The aim is a lattice parameter a of 5.076 Å (tolerance 0.030 Å) for FeCo2Ni5 (Pm), to be reached by adjusting the share of Ni replaced by Pd. All runs are carried out with VASP 6.6.1 at the PBEsol level. The available settings are restricted to 0, 40, 60, 80 and 100 %.

Starting at 60 %, the calculation yields 5.259 Å.

Too high a value is obtained, and with one run alone the direction cannot be judged. A second run at 40 % gives 5.093 Å.

The result agrees with the target, 5.076 Å, to within the tolerance. The search is therefore stopped.